The question is which biaxial strain in the (0001) plane brings the volume per atom of GaIn3Se2S2 (P3m1) to 25.621 Å³, within 0.060 Å³. Calculations with r2SCAN+rVV10 in VASP 6.6.1 answer it. The set of possible settings is limited to -3, -2, -1 and 0 %.

Starting at 0 % yields 26.731 Å³.
The value so far is too high. It is known that stretching a crystal usually gives it more volume. This points to −2 %. The run there gave 26.004 Å³.
Fitting a straight line to the last two points puts the target at about −3.1 %. The run at −3 %, the nearest option, gives 25.613 Å³.
The result lies within the tolerance. No further runs are needed.